**Finding the strain along [010] under uniaxial stress that gives Mn5FeSn2 (Amm2) the wanted density**

Let's find, for Mn5FeSn2 (Amm2), the strain along [010] under uniaxial stress at which the density is 8.977 g/cm³, allowing 0.008 g/cm³ either way. The calculations are done with PET-OMat-S in UPET. The runs available to us cover -2, -1, 0, +1 and +2 %, and nothing in between.

Our first run is at 0 %, and it returns 9.018 g/cm³. We are too high at this point. The physics helps here: stretching a crystal usually lowers its density. So we move to +1 %, and that gives 8.979 g/cm³. Here the result is inside the tolerance, and the search is done after two runs.